The question: which of 10 films with (11-20) faces that contain tin has an ionisation energy of 4.80 eV, within 0.02 eV? The ionisation energy is calculated with LDA in VASP, for one candidate at a time. Below is the band gap for each candidate. These values come from earlier calculations.

```
candidate           crystal structure             film  band gap (eV)
Si3Ge3Sn2C2(11-20)                R3m            3.7 Å          0.212
CdSnTe2(11-20)                   R-3m            4.3 Å          0.703
Si2Ge3Sn(11-20)                  P3m1  6.0 Å, H-capped          1.390
Si2GeSnC2(11-20)                 P3m1            3.5 Å          0.574
SnC(11-20)                   wurtzite  5.3 Å, H-capped          2.909
NaSnP(11-20)                   P6_3mc            7.7 Å          1.004
SiGe2Sn(11-20)                   P3m1  6.1 Å, H-capped          1.760
MgSnSeS(11-20)                    R3m            5.9 Å          1.580
SnPbTe2(11-20)                   R-3m            8.9 Å          0.526
GeSn2C(11-20)                     R3m            5.8 Å          0.172
```

For films with (11-20) faces that contain tin, earlier results link band gap and ionisation energy. Where the band gap is larger, the ionisation energy is mostly higher too. That steers the search. We begin with MgSnSeS(11-20). It gives 5.10 eV. The result is above the target. We move to NaSnP(11-20), with a smaller band gap of 1.004 eV. Its result is 3.90 eV. The last two results, joined by a straight line, point to a band gap of roughly 1.436 eV. Next: Si2Ge3Sn(11-20) (1.390 eV), result 4.80 eV. The search ends here. This crystal is the one.